## Finding the share of Zn replaced by Hg that gives ZnCdTe2 (I-42d) a chosen volume per atom

Calculations with PBEsol in VASP are used to find the share of Zn replaced by Hg at which ZnCdTe2 (I-42d) has a volume per atom of 34.369 Å³. A deviation of up to 0.200 Å³ is accepted. The search is limited to the settings 0, 25, 50, 75 and 100 %, since runs are possible there and nowhere else.

The search starts at 50 %. The result is 32.598 Å³. The value lies below the target. Since the direction is not yet known, a second run follows at 75 %. It gives 33.498 Å³. Drawing a straight line through the last two results puts the target near 99 %. The next run is at 100 %, the nearest setting available, and gives 34.447 Å³. This is within the tolerance, and the search ends after three runs.